Using PBEsol in VASP, I search for the biaxial strain in the (001) plane at which the strain normal to the plane of NbCoSn (half-Heusler) equals −0.422 %, within 0.090 %. The settings at which I am able to carry out runs are -1.5, -0.75, +0.75 and +1.5 %.

I start with a run at −0.75 % and obtain 0.486 %.

My result is too high at this point. Since a crystal that is stretched in a plane usually gets thinner across it, the next setting should be +1.5 %. It gives −0.895 %.

Fitting a straight line through the two latest runs, I estimate +0.73 %. At +0.75 %, the closest setting available, the value is −0.458 %.

With this I have reached −0.422 % within the tolerance, after three runs in all.